Setting share of Sb replaced by Hg so that Sb2TeSeS (P2/m) has the wanted lattice parameter a

At which share of Sb replaced by Hg does the lattice parameter a of Sb2TeSeS (P2/m) reach 6.8990 Å, within 0.0050 Å? We answer this with PET-OMAD-S+D3(BJ) calculations in UPET. Only the settings 0, 6.25, 12.5 and 25 % are available, so the search is limited to these values.

We start at 6.25 % and get 6.8861 Å.

Since the value is too low and one run cannot tell the direction, we also run at 0 %. The result is 6.8994 Å.

The value lies within the tolerance of the target, so no further runs are needed.